The task: find the biaxial strain in the (0001) plane at which SiO2 (P3_221) has a band gap of 6.143 eV, give or take 0.008 eV. Calculations with PBE, run in CP2K 2026.2, will answer it. For this question, the allowed settings are 0, +1, +2 and +3 %. A run at any other setting is not possible.

To begin, a run at +2 % yields 6.119 eV.

Too low so far. One run is not enough to tell the direction, so the next calculation is at +3 %, giving 6.076 eV.

A straight line through the last two runs reaches the target at about +1.4 %. The nearest available setting is +1 %, which gives 6.161 eV.

Neighbouring settings +1 % and +2 % bracket the target of 6.143 eV, yet neither comes within the tolerance, so no setting works here. Of the two, +1 % comes closest, giving 6.161 eV. Drawing a straight line between the two results, we would reach the target at about +1.4 %.